Strain along [111] under uniaxial stress as a control on the mean nearest-neighbour distance of BeSe (zinc blende)

Using PBEsol in VASP, we look for the strain along [111] under uniaxial stress that brings the mean nearest-neighbour distance of BeSe (zinc blende) to 2.1771 Å, within 0.0020 Å. We restrict the search to -3.6, -2.4, -1.2 and 0 %, since these are the only settings at which a run is possible.

Our first setting is 0 %. It gives 2.2233 Å. The last value is too high, and stretching a crystal usually moves its atoms apart. So we step to -2.4 %, where the calculation returns 2.1922 Å. If we draw a straight line through the last two results, it hits the target near -3.6 %. At -3.6 %, the nearest setting, we obtain 2.1782 Å. That value lies close enough to the target, 2.1771 Å, and we stop after three runs.